Selecting from crystals that contain mercury by band gap

There are 10 crystals that contain mercury to choose from. We want a band gap of 2.10 eV, with a tolerance of 0.08 eV. SIESTA 5.4.2 computes one candidate at a time with revPBE+D3.

Earlier calculations give the formation energy of each candidate. The table lists these values.

```
candidate    structure  formation energy (eV/atom)
HgCdSe2            R3m                      -0.401
Mg2CdHgI8           Pm                      -1.076
ZnCd2Hg2S5        Imm2                      -0.564
Cd3HgTe3S         Imm2                      -0.342
Cd3HgTe3S         Ima2                      -0.344
MgHgI4          P2_1/m                      -1.013
Hg3SeS2           Imm2                      -0.246
Mg3Cd4HgSe8         Pm                      -0.808
CdHgS2             R3m                      -0.505
MgHg2Te2Se        P3m1                      -0.394
```

We limit the rule to crystals that contain mercury. For these, earlier results show that a higher formation energy mostly means a smaller band gap. The next candidate is chosen accordingly.

ZnCd2Hg2S5 is calculated first. Its band gap is 0.81 eV.

This is too low. So a crystal with a lower formation energy comes next. That is Mg2CdHgI8, with a formation energy of -1.076 eV/atom. It gives 2.11 eV.

This matches the target of 2.10 eV. The crystal sought is found after two runs.